**Selecting from crystals of three elements on the basis of volume per atom**

The aim is to identify, from 10 crystals of three elements, a crystal whose volume per atom equals 33.38 Å³ with a tolerance of 0.90 Å³. Candidates are calculated one after another with PET-MAD-S 1.6 in UPET.

The candidates and their known values of the mean atomic mass are given in the following table.

```
candidate	structure	mean atomic mass (u)
SrSnSe2	P4/mmm	91
Cs4Au6S5	P31m	125
YAlN2	R-3m	36
ZrTa5C6	C2/m	89
CuAgBr2	P-4m2	83
CuSnBi2	Pm	150
RbBr2Cl	P4/mmm	70
SrPbS3	R3m	78
Zr3SnO8	I-42m	43
SrMgS2	R-3m	44
```

In the case of crystals of three elements, earlier work shows that a higher mean atomic mass is largely associated with a larger volume per atom, and the search is steered accordingly.

The first candidate, SrSnSe2, gives a volume per atom of 29.12 Å³. As this falls short of the target, a crystal with a higher mean atomic mass is chosen next: Cs4Au6S5, with 125 u, which gives 33.16 Å³. The result agrees with 33.38 Å³ within the tolerance, so this crystal is the one sought.